Problem: at which biaxial strain in the (001) plane does the density of Ga (Cmce) reach 6.11 g/cm³, within 0.02 g/cm³? Calculations with PBEsol in GPAW answer this. The setting must be one of -3.6, -2.4, -1.2 and 0 %, as no other runs are possible.

Starting at 0 %, the result is 5.97 g/cm³. The value so far is too low. Since stretching a crystal usually lowers its density, the next setting is -1.2 %, which gives 6.06 g/cm³. Next comes -2.4 %, the available setting nearest to -1.9 %, where a straight line through the last two runs reaches the target. It gives 6.15 g/cm³. As the target of 6.11 g/cm³ sits between the results of the neighbouring settings -2.4 % and -1.2 % and neither is within the tolerance, no setting fits. -2.4 % is the closer of the two, at 6.15 g/cm³. Drawing a straight line between the two results, the target would be met at about -1.9 %.